Using PBEsol in Quantum ESPRESSO, we calculated the band gap of one candidate at a time, looking among 13 films that contain magnesium for a value of 0.537 eV within 0.100 eV.

The table below lists the mean nearest-neighbour distance of each candidate, taken from earlier calculations.

```
candidate	crystal structure	film	mean nearest-neighbour distance (Å)
Mg2SeS(11-20)	R-3m	7.5 Å	2.48
MgFe2O3(001)	I4/mmm	6.4 Å	2.10
MgZn3O4(100)	Imm2	5.2 Å	1.93
Li2MgPb(0001)	P6_3/mmc	13.0 Å	2.83
MgHg2Te2S(100)	Imm2	8.9 Å	2.62
MgCdSe2(11-20)	R3m	6.4 Å	2.55
MgZr2O5(001)	Cmcm	15.6 Å	1.99
CaMgSi(010)	–	9 Å, Mg at the surface	2.76
LaMg2Ni(001)	Cmcm	12.4 Å	2.73
MgZn2P2(11-20)	P-3m1	9.8 Å	2.43
MgZn2Cd2Te5(010)	Imm2	6.7 Å	2.68
MgZnNF(11-20)	P-6m2	3.5 Å	1.91
Ca2LiMgSi2(010)	–	9 Å, Li at the surface	2.78
```

The choice was guided by earlier results for films that contain magnesium: among them, a larger mean nearest-neighbour distance mostly came with a smaller band gap. For the first candidate, MgCdSe2(11-20), the calculation gave 1.979 eV. The last value exceeded the target, so Li2MgPb(0001), with its larger mean nearest-neighbour distance of 2.83 Å, was calculated next, giving 0.000 eV. The linear estimate from the last two runs was a mean nearest-neighbour distance of about 2.75 Å. Among the crystals left, CaMgSi(010), at 2.76 Å, was nearest, and its calculation gave 0.301 eV. Treating the last two results as lying on a straight line suggested a mean nearest-neighbour distance of about 2.71 Å, so LaMg2Ni(001), with 2.73 Å, was calculated next, yielding 0.000 eV. The result for LaMg2Ni(001) moved away from the target, against the rule of thumb, so mean nearest-neighbour distance was not all that counted. The search went on. Since the value was below the target, the search moved to a smaller mean nearest-neighbour distance with MgHg2Te2S(100), at 2.62 Å, which gave 0.585 eV. The value was close enough to 0.537 eV, and the search stopped with this crystal.